Our question is simple to state: what biaxial strain in the (0001) plane brings the minimum direct gap of HfSeS (P3m1) to 1.36 eV, to within 0.03 eV? Calculations with r2SCAN+rVV10 in VASP 6.6.1 will tell us. The geometry of each crystal comes from an earlier relaxation with PBE+D3(BJ), a separate method. Runs are available at -3.6, -2.4, -1.2 and 0 % and at no other settings.

Starting at −1.2 %, the calculation returns 1.78 eV. The value is above the target, but a single run does not show the direction. A second run at 0 % gives 1.89 eV.

Wrong way. The next run goes to the other side, at −3.6 %, and yields 1.37 eV. This lies within the tolerance, so we are done.